We want to find the biaxial strain in the (11-20) plane at which Si3Ge7 (R3m) attains a density of 4.55 g/cm³, to within 0.01 g/cm³. This is done with a series of calculations using Tersoff in LAMMPS 22 Jul 2025. Runs can be made at -0.5, 0, +0.5 and +1 %, but not at values in between or beyond these.

Starting at 0 %, we obtain 4.51 g/cm³.

The result up to this point is too low. It is known that stretching a crystal usually lowers its density, so the setting has to be shifted accordingly, and with -0.5 % the calculation gives 4.55 g/cm³.

With this result inside the tolerance, the search stops, having taken two runs in total.